Using PBEsol+D3(BJ) in SIESTA, I searched 14 films with (11-20) faces for an ionisation energy of 5.252 eV, within 0.040 eV, one calculation at a time. The structures themselves come from an earlier relaxation with PBE. The table below lists the band gap for every candidate, taken from earlier calculations.

| candidate | crystal structure | film | band gap (eV) |
|---|---|---|---|
| CdHgTeSe(11-20) | P3m1 | 4.5 Å | 2.087 |
| GaInAsP(11-20) | R3m | 8.3 Å | 1.275 |
| Mg2SeS(11-20) | R3m | 6.2 Å | 2.767 |
| LiAlO2(11-20) | R-3m | 5.7 Å | 3.535 |
| Al3Ga2Sb4As(11-20) | R3m | 8.7 Å | 0.791 |
| ZnSiN2(11-20) | R3m | 4.6 Å | 1.002 |
| In5As2P3(11-20) | R3m | 8.6 Å | 1.139 |
| GaInP2(11-20) | R3m | 6.1 Å | 0.573 |
| MgZn2CdO4(11-20) | P3m1 | 8.4 Å | 1.350 |
| AlInHgO4(11-20) | R3m | 6.7 Å | 1.044 |
| AlInCdO4(11-20) | R3m | 8.4 Å | 1.056 |
| AlInAs2(11-20) | R3m | 4.2 Å | 1.805 |
| MgZn3Se2S2(11-20) | P3m1 | 10.0 Å | 2.346 |
| Zn3Se2S(11-20) | P3m1 | 8.0 Å | 2.240 |

Earlier results for films with (11-20) faces show that those with a larger band gap mostly have a higher ionisation energy, and I used this to guide my choice.

First up is LiAlO2(11-20), with an ionisation energy of 6.062 eV.

The result is above the target, so I picked AlInAs2(11-20), whose band gap is smaller at 1.805 eV. It gives 5.339 eV.

By a straight line through the last two points, the target should lie at a band gap near 1.597 eV. I chose MgZn2CdO4(11-20) (1.350 eV) and got 5.765 eV.

Against the rule of thumb, the result for MgZn2CdO4(11-20) drifted away from the target. The band gap alone does not decide, and I went on. Since the value is too high, I chose GaInP2(11-20), with a band gap of 0.573 eV, which is smaller. The result is 5.226 eV.

This crystal fits the target of 5.252 eV, and I stopped there after four runs.